### Finding the pressure that gives Rb2SnCl6 (Fm-3m) a chosen density

For Rb2SnCl6 (Fm-3m) I look for the pressure at which the density comes to 3.537 g/cm³, within 0.020 g/cm³, using SCAN calculations in VASP. My calculations are limited to the following settings: 0, 0.5, 1, 1.5 and 2 GPa.

The first run, at 0 GPa, gives 3.225 g/cm³.

So far the result is too low, and I know that pressure raises the density. That points me to 0.5 GPa. It gives 3.333 g/cm³.

A linear estimate based on the last two runs points to about 1.44 GPa. At 1.5 GPa, the nearest available setting, the result is 3.478 g/cm³.

A straight line through the last two runs reaches the target at about 1.91 GPa. The nearest setting available is 2 GPa, which gives 3.545 g/cm³.

The result lies within the tolerance of the target, so I am done after four runs.